Here 15 crystals that contain selenium are checked one at a time for a minimum direct gap of 2.50 eV, to within 0.08 eV, using HSE03 in VASP. The structures come from an earlier relaxation with PBE+D3(BJ). The mean atomic mass of every candidate is already known and listed below.

\begin{tabular}{lrr}
\hline
candidate & structure & mean atomic mass (u) \\
\hline
MoSe2 & P6\_3/mmc & 85 \\
MoSeS & P-6m2 & 69 \\
Hf3SnSe5S3 & P3m1 & 95 \\
W2Mo2Se5S3 & P3m1 & 88 \\
SnSe2 & CdI2 type & 92 \\
Hf5Se8S2 & P-3m1 & 106 \\
Mo4Se5S3 & P3m1 & 73 \\
GaInSe2 & P-6m2 & 86 \\
Al2SeS & R3m & 41 \\
BiSbTeSe2 & R3m & 123 \\
SiSe2 & Ibam & 62 \\
Sb2TeSe2 & R-3m & 106 \\
Ga2TeSe & R3m & 87 \\
W3MoSe2S6 & Cm & 83 \\
MoSeS & P-3m1 & 69 \\
\hline
\end{tabular}

In earlier results for crystals that contain selenium, the minimum direct gap was mostly smaller where the mean atomic mass was higher. This helps decide which candidate to try. Candidate one is SnSe2, which gives 1.36 eV. The result is too low. We move to SiSe2, whose mean atomic mass is lower at 62 u, and get 2.48 eV. This is the crystal we were looking for, so the search stops here.